Adjusting strain along [001] under uniaxial stress to reach a target band gap for ZrHfO4 (I4_1/a)

At which strain along [001] under uniaxial stress does the band gap of ZrHfO4 (I4_1/a) equal 4.312 eV, within 0.006 eV? PBE calculations in VASP are used to answer this. Runs are available at -0.8, 0, +0.8 and +1.6 % and at no intermediate or further settings.

A first run at 0 % results in 4.291 eV. Because the value is too low and one point does not give the direction, the next run is at +1.6 %. The result is 4.336 eV. A linear estimate from the last two results gives about +0.75 %. The closest setting that can be used is +0.8 %, and it gives 4.314 eV. This meets the target within the tolerance. The search stops here, with three runs made in total.